At which biaxial strain in the (001) plane does the volume per atom of ScAl2GaP4 (P4/mmm) reach 17.758 Å³, within 0.040 Å³? Calculations with r2SCAN in the unnamed plane-wave code answer this. The choice is limited to 0, +1, +2 and +3 %, since runs are possible only there.

Starting at 0 %, the value is 17.037 Å³.

The value so far is too low. Since stretching a crystal usually gives it more volume, the next setting is +1 %, which gives 17.262 Å³.

Through the last two results, a straight line meets the target at about +3.2 %, so the next run is at +3 %. It gives 17.745 Å³.

This meets the target of 17.758 Å³ within the tolerance after three runs.